This search looked for the biaxial strain in the (010) plane that brought the volume per atom of Y2ScInN4 (P2/m) to 13.103 Å³, with a tolerance of 0.010 Å³, using MACE-MPA-0+D3(BJ) in MACE. The set of settings at which runs could be made was restricted to -1.5, -1, -0.5 and 0 %.

The first run, at -1 %, gave 12.915 Å³.

The run left the value too low. As stretching a crystal usually gives it more volume, the setting was moved to -0.5 %, and the result was 13.010 Å³.

Following a straight line through the last two points, the target was expected at about -0.01 %. The next run, at 0 %, gave 13.107 Å³.

The result lay close enough to the target of 13.103 Å³, so the search stopped here.